## Data on Si5GeN8 (Pm): band gap versus biaxial strain in the (001) plane

At which biaxial strain in the (001) plane does the band gap of Si5GeN8 (Pm) come to 5.57 eV, within 0.02 eV? The question was answered with HSE06@PBE calculations carried out in GPAW 26.7.0. The calculations start from structures that had already been relaxed with PBE. Runs are available at -1.5, -0.75, 0, +0.75 and +1.5 % and at no other settings, which means the setting in question can only be one of these.

The first run, at 0 %, gives 5.42 eV. This is too low, and since one run alone does not show which way to go, a second run is made at −0.75 %, giving 5.51 eV. A straight line through the last two runs reaches the target at about −1.25 %, so the nearest available setting, −1.5 %, is taken next and gives 5.58 eV. The result is within the tolerance of the target, which concludes the search.